At what biaxial strain in the (100) plane does the mean nearest-neighbour distance of NbVO4 (Cmmm) come to 2.0133 Å, within a tolerance of 0.0010 Å? Calculations with MACE-MPA-0 in MACE are used to find out. Calculations for this entry are available only at -2, -1, 0, +1 and +2 %.

The opening run is made at +1 % and comes out at 2.0177 Å. So far the result is too high. It is known that stretching a crystal usually moves its atoms apart, so 0 % is the natural next step, and it gives 2.0135 Å. The value is close enough to the target of 2.0133 Å, which ends the search after two runs.